Target Young's modulus in crystals of space group R-3m

Which of 13 crystals of space group R-3m has a Young's modulus within 10.0 GPa of 147.2 GPa? Candidates are calculated one by one with PET-MAD-S 1.6 in UPET. Earlier calculations provide the mean nearest-neighbour distance of all candidates. They are collected in the table below.

```
candidate  mean nearest-neighbour distance (Å)
Hf2Nb2CN3                               2.2313
ZrTa4C5                                 2.2447
Ra2SrP2O8                               1.7933
Sc3AlN4                                 2.1760
ScAlN2                                  2.1059
Pd3Pb2As                                2.7430
Ni3Sn2Te2                               2.5863
Y5Al2N7                                 2.3295
Sr3P2O8                                 1.7597
Mg4AlSb                                 2.8011
Ta2Nb3P5                                2.4880
Mg4Al3In                                2.9968
Sr2AsBr                                 3.1401
```

The candidates are crystals of space group R-3m. For such crystals of space group R-3m, earlier results link a larger mean nearest-neighbour distance with a lower Young's modulus in most cases. The choice relies on this link. The first calculation, for Sr2AsBr, yields a Young's modulus of 48.7 GPa. Below target. Next is Mg4AlSb, chosen for its smaller mean nearest-neighbour distance (2.8011 Å), with the result 72.7 GPa. Since the value is below the target, a crystal with a smaller mean nearest-neighbour distance is chosen next. This is Ni3Sn2Te2 (2.5863 Å), which gives 68.4 GPa. The rule of thumb fails for Ni3Sn2Te2, whose result lies further from the target. The mean nearest-neighbour distance is thus not decisive on its own, and further candidates are calculated. Since the value is below the target, a crystal with a smaller mean nearest-neighbour distance is chosen next. This is Y5Al2N7 (2.3295 Å), which gives 244.5 GPa. On a linear estimate, the target corresponds to a mean nearest-neighbour distance of about 2.4714 Å. Among the candidates not yet tried, Ta2Nb3P5 is closest with 2.4880 Å. Its result is 150.6 GPa. The value falls inside the tolerance. This is the crystal the search was for.